## Crystals that contain palladium selected by density

Which of 10 crystals that contain palladium has a density of 6.7 g/cm³, to within 0.1 g/cm³? The density is obtained candidate by candidate from rev-vdW-DF2 calculations in VASP 6.6.1.

Already known for all candidates is the mean atomic mass, shown in the table below.

```
candidate      structure  mean atomic mass (u)
TiNb2PdSi4            Pm                 56.55
PdTe                R-3m                117.01
LaPd3         Cu3Au type                114.54
PdS2                Pbca                 56.85
Pd2Pt2TeSe6S          P1                103.04
Pd2Se3S             P2_1                 80.30
PdPtTeSe3           P2_1                111.00
HfPdTe4             P2/m                132.55
PdSnSe4             P2/m                 90.17
PdP6H12O4           C2/m                 16.02
```

Earlier calculations on crystals that contain palladium indicate that mean atomic mass and density mostly rise together: a higher mean atomic mass usually accompanies a higher density. The candidates are chosen accordingly.

PdPtTeSe3 is taken first and gives 8.1 g/cm³.

A result above the target calls for a crystal with a lower mean atomic mass. The next candidate, PdSnSe4 (90.17 u), gives 6.7 g/cm³.

The result matches the target of 6.7 g/cm³ within the tolerance, so this is the crystal that was looked for.